## Which of the crystals of space group P3m1 has the band gap we want?

Using PBE0 in PySCF 2.15.1, I calculate the band gap of 13 crystals of space group P3m1 one by one until one comes to 1.417 eV, within 0.200 eV. All calculations start from structures relaxed with another method, PBE. The mean atomic mass of each candidate is already known and listed below.

```
candidate  mean atomic mass (u)
SiGe2C3                   34.90
Si3Sn                     50.74
GaAlN2                    31.18
Al2InSb3                  89.01
Ga3SbAsP                  72.80
Cd2SeS                    83.96
SiGe7                     67.06
Cd3TeSe2                 103.80
In3SbAsP                  95.35
ScAlN2                    24.99
Zn2SeS                    60.45
SiGe2Sn3                  88.25
Hg2SeS                   128.05
```

I choose the candidates using a trend from earlier results: among crystals of space group P3m1, the band gap is mostly smaller where the mean atomic mass is higher.

1. I begin the search with GaAlN2 and obtain 4.665 eV.
2. I need a lower value, so I go to a crystal with a higher mean atomic mass. For SiGe2Sn3, with 88.25 u, I get 0.000 eV.
3. A straight line through the last two results puts the target at a mean atomic mass of about 70.91 u. Of the candidates left, Ga3SbAsP comes nearest (72.80 u), and it gives 0.000 eV.
4. I need a higher value, so I go to a crystal with a lower mean atomic mass. For Si3Sn, with 50.74 u, I get 1.225 eV.

That fits 1.417 eV within the tolerance, and the search ends after four runs.